### Finding a target formation energy among crystals that contain lead

Among 14 crystals that contain lead, we seek one whose formation energy is −0.68 eV/atom, to within 0.10 eV/atom. Runs in CP2K with PBEsol give the formation energy candidate by candidate. The table lists the mean nearest-neighbour distance of every candidate, taken from earlier calculations.

```
candidate     structure  mean nearest-neighbour distance (Å)
Ag2SnPbTe4          I-4                               2.8331
Pb5Te3Se2          R-3m                               3.1808
Ge3PbSe8           Cmmm                               2.6044
TiPbSe3            P4mm                               2.5344
ZrHf2Pb3O9           Cm                               2.1204
Ge3Sn2Pb7          P3m1                               2.8314
Cd2Pb2TeSe2S         Pm                               2.8140
Pb4Te3Se           Pmmm                               3.1918
Pt2Pb3SeS4           Cm                               2.6664
ZrHfTiPb3O9          Pm                               2.0819
ZnPb3S4            R-3m                               2.8401
Cs2SnPbCl6       P4/mmm                               3.0299
Sr4SnPbO8          C2/m                               2.2004
NbGaPb2O6        P4/mmm                               2.1279
```

Earlier results on crystals that contain lead guide the selection. Where the mean nearest-neighbour distance is larger, the formation energy is mostly higher as well. For Pt2Pb3SeS4, the first candidate, the calculation gives −0.35 eV/atom. The result exceeds the target. We move to a smaller mean nearest-neighbour distance and pick TiPbSe3 (2.5344 Å), which gives −0.67 eV/atom. The result matches the target of −0.68 eV/atom within the tolerance. This is the crystal the search looks for.